Aim: the biaxial strain in the (110) plane that brings the volume per atom of Mn4N (Pm-3m) to 10.305 Å³, within 0.030 Å³. Method: SevenNet-l3i5 in SevenNet. The set of settings I can compute is fixed to -1.5, 0, +1.5 and +3 %, and no other setting can be checked.

At 0 %, the first calculation yields 10.491 Å³. The last run left the value too high. Given that stretching a crystal usually gives it more volume, the next setting should be -1.5 %. With it I get 10.292 Å³. The run at -1.5 %, with 10.292 Å³, meets the target of 10.305 Å³. The search is finished after two runs. An interpolation between the runs puts exactly 10.305 Å³ at roughly -1.40 %.